Searching among crystals of space group P4mm for a chosen bulk modulus

Calculations with PET-OMat-S in UPET, made one candidate at a time, are used to find which of 15 crystals of space group P4mm reaches a bulk modulus of 150.4 GPa, within 7.0 GPa.

Earlier calculations already give the volume per atom of each candidate, as the table below shows.

```
candidate   volume per atom (Å³)
CoNi4Pd2Pt                12.639
CoPtSi2                   13.070
TiTaCoRu                  14.653
TiTaAlRu                  16.005
Al3CoNiRu                 12.467
NaLiCu2Se2                18.012
TaMoSi3Ge                 14.584
MgV2C2                    14.335
Al3Ni3CuPt                12.448
NbRuMo2O10                13.970
AlRhRuMo                  14.162
KSbSO2                    19.521
MnCo2Pt                   12.654
TaCr2WN2                  11.004
AlGaNiPd                  13.498
```

For crystals of space group P4mm, past results indicate that the volume per atom and the bulk modulus tend to move in opposite directions. A larger volume per atom therefore points to a lower bulk modulus, which informs the next choice.

The search opens with CoNi4Pd2Pt, and the result is 184.4 GPa.

The last result is too high. Going to a larger volume per atom means NbRuMo2O10, with 13.970 Å³, and its result is 109.8 GPa.

From the last two results, the linear estimate is a volume per atom of about 13.246 Å³. CoPtSi2 comes nearest among those not yet tried, with 13.070 Å³, and gives 190.9 GPa.

A straight line through the last two points suggests a volume per atom near 13.519 Å³. Of those left, AlGaNiPd (13.498 Å³) comes closest, and yields 143.7 GPa.

That settles it: this is the crystal that meets the target of 150.4 GPa.